# Finding the right biaxial strain in the (0001) plane for a target density of MgNi2O3 (P-3m1)

Using PET-OMat-S in UPET, we search for the biaxial strain in the (0001) plane that gives MgNi2O3 (P-3m1) a density of 5.78 g/cm³, within a tolerance of 0.01 g/cm³. Keep in mind that the runs are limited to -3, -2, -1 and 0 %.

We start at -2 % and get 5.69 g/cm³. The current value is too low. From physics, stretching a crystal usually lowers its density, so the search moves on to -3 %. The result is 5.78 g/cm³. That is within the tolerance, so the search ends here after two runs.